To identify which of 11 crystals that contain indium has a maximum zone-centre phonon frequency without LO shift of 612.78 cm⁻¹ within 20.00 cm⁻¹, we calculate the candidates one at a time with PET-MAD-S 1.6 in UPET.

For each candidate, the volume per atom is known from earlier calculations and appears in the table below.

```
candidate    structure  volume per atom (Å³)
YAl3In4N8           Cm                 13.69
In2CuSn         P2_1/m                 22.23
LiIn2Cu3         P-3m1                 17.96
MgTi4InC2        P-6m2                 15.12
Y2InAs3          P-6m2                 24.72
AlInAsN           Pmm2                 18.27
CaZrIn10Rh2       Pmmm                 22.33
In4SbAs2P           Pm                 29.19
AlGaIn4P6         P3m1                 23.90
GaInP2             R3m                 22.95
Ga3InN4           P3m1                 12.39
```

The choice follows a trend from earlier results for crystals that contain indium: those with a larger volume per atom mostly show a lower maximum zone-centre phonon frequency without LO shift.

1. The search begins with Ga3InN4, which yields 716.75 cm⁻¹.
2. Being above the target, this points to a crystal with a larger volume per atom, and MgTi4InC2, at 15.12 Å³, yields 623.32 cm⁻¹.

This crystal meets the requirement, and no further candidates need checking.